I have 9 crystals of space group I4/mmm that contain nitrogen to choose from, and I want one with a density of 4.773 g/cm³ within 0.100 g/cm³. I compute the density for one candidate at a time, with PBE in VASP.

The candidates are listed below with their known values of mean atomic mass.

```
candidate	mean atomic mass (u)
Sc3GaN4	32.58
Sc2InN3	41.13
Sc2BN3	23.79
Sc3InN4	38.21
Ti2MoN3	38.95
Zr2Nb2N3	58.61
Sc2GaN3	33.61
Nb4SiCN2	54.97
Sc2AlN3	26.49
```

I used a trend from earlier results for crystals of space group I4/mmm that contain nitrogen. Those with a higher mean atomic mass mostly also have a higher density.

Starting with Sc2InN3, I get 5.657 g/cm³ for the density.

Since the result is too high, I moved to Sc2GaN3, whose mean atomic mass is lower at 33.61 u. The result is 5.045 g/cm³.

From a linear estimate over the last two runs, the mean atomic mass should be about 30.27 u. The closest remaining candidate is Sc3GaN4 at 32.58 u, which gives 4.828 g/cm³.

This crystal meets the target of 4.773 g/cm³, and I stopped the search here.